What biaxial strain in the (11-20) plane brings the volume per atom of ZnS (wurtzite) to 19.933 Å³, within 0.040 Å³? This was settled by calculations with PBE, using VASP. The answer has to be looked for among -3.6, -2.4, -1.2 and 0 %, since runs are possible at these settings only.

First, a run at 0 % was made, giving 20.202 Å³. Because the result so far was too high and stretching a crystal usually gives it more volume, -1.2 % was chosen next. It gave 19.917 Å³. With this result the target of 19.933 Å³ is reached within the tolerance, and the search was ended after two runs.